The aim was to find the share of O replaced by S that brings the lattice parameter a of Sr2ZrHfO6 (I4/m) to 5.674 Å, within a tolerance of 0.020 Å, on the basis of LDA calculations carried out in Quantum ESPRESSO. Runs can be carried out only at 0, 33.3, 66.7, 83.3 and 100 %, with no intermediate settings.

We began at 33.3 %, which yields 5.712 Å. As the value exceeds the target and one run alone gives no indication of direction, we tried 83.3 % next and obtained 6.467 Å. The last step went in the wrong direction, so the next run was made on the other side, at 0 %, giving 5.668 Å. Since this is within the tolerance, the search is complete after three runs. Interpolated between the runs, the setting giving precisely 5.674 Å lies at about 4.5 %.